Which of 11 crystals of space group Pmm2 attains a minimum optical phonon frequency of 39.49 cm⁻¹, within a tolerance of 4.00 cm⁻¹? Candidates are calculated in turn, at the r2SCAN level in VASP.

The table below gives the mean atomic mass of each candidate, which is known in advance.

| candidate | mean atomic mass (u) |
|---|---|
| VCd2SbAs4 | 87.15 |
| AlInAsP | 61.92 |
| TaNb3As2P2 | 83.93 |
| TaNb2VN4 | 59.22 |
| TaCd2SbAs4 | 103.40 |
| AlInBiP | 95.44 |
| SrCaAsI | 82.38 |
| ScCuSO | 39.14 |
| NbCd2SbAs4 | 92.40 |
| Si7C | 26.08 |
| Al4SbAsP2 | 45.82 |

Among crystals of space group Pmm2, a higher mean atomic mass has generally gone together with a lower minimum optical phonon frequency in earlier results. The search makes use of this. For NbCd2SbAs4, the first crystal calculated, the minimum optical phonon frequency is 33.72 cm⁻¹. The next candidate, VCd2SbAs4, has a lower mean atomic mass, namely 87.15 u, since the last result was too low. Its value is 41.25 cm⁻¹. This crystal therefore meets the requirement, and the search is complete.